## Finding the biaxial strain in the (001) plane that gives Sc2InN3 (Immm) a chosen volume per atom

For Sc2InN3 (Immm), we look for the biaxial strain in the (001) plane that gives a volume per atom of 11.74 Å³, to within 0.04 Å³. Each run is a PET-OMAD-S calculation in UPET 0.3.1. Only the settings -2.4, -1.2, 0, +1.2 and +2.4 % are open to calculation, and no values in between can be tried.

Starting at −1.2 %, we find 11.42 Å³. So far the value is too low. Physics gives a clear hint here: stretching a crystal usually gives it more volume. Following that hint, we move to 0 % and obtain 11.61 Å³. By a straight-line estimate from the two latest runs, we need about +0.8 %. The closest setting is +1.2 %, which gives 11.82 Å³. Between 0 % and +1.2 % the result passes 11.74 Å³, but there is no setting in between to try, and neither end lies close enough. We report +1.2 % as the closest, with 11.82 Å³. A linear estimate places the target near +0.7 %.